Question: what strain along [001] under uniaxial stress gives Li2O (antifluorite) a minimum optical phonon frequency of 459.48 cm⁻¹, within 4.00 cm⁻¹? Runs at several settings with PBEsol+D3(BJ) in SIESTA answer it. The available settings are 0, +1.5, +3 and +4.5 %. Runs at other values are not possible.

The first run, at 0 %, gives 495.55 cm⁻¹. Next run: +3 %, which gives 470.91 cm⁻¹. It was chosen because the first run used a setting at one end of the range and gave too high a value, so all remaining candidates lie on one side. Drawing a straight line through the last two points puts the target near +4.4 %. We run at +4.5 %, the closest setting, and get 452.04 cm⁻¹. Since +3 % and +4.5 % are adjacent settings and the target 459.48 cm⁻¹ lies between their results, the search cannot go further. Neither result is within the tolerance. The closer is +4.5 %, giving 452.04 cm⁻¹. A linear estimate between the two places the target at roughly +3.9 %.